For TiO2 (I4_1/amd), the strain along [001] under uniaxial stress required for a volume per atom of 11.17 Å³ within 0.01 Å³ is located by successive LDA runs in VASP. Calculations are available only at the following settings: -2, -1, 0, +1 and +2 %.

The first run, at +1 %, gives 11.12 Å³.

The current value is too low. Since stretching a crystal usually gives it more volume, the next run uses +2 % and gives 11.17 Å³.

As this is within tolerance of the target value, no further runs are needed.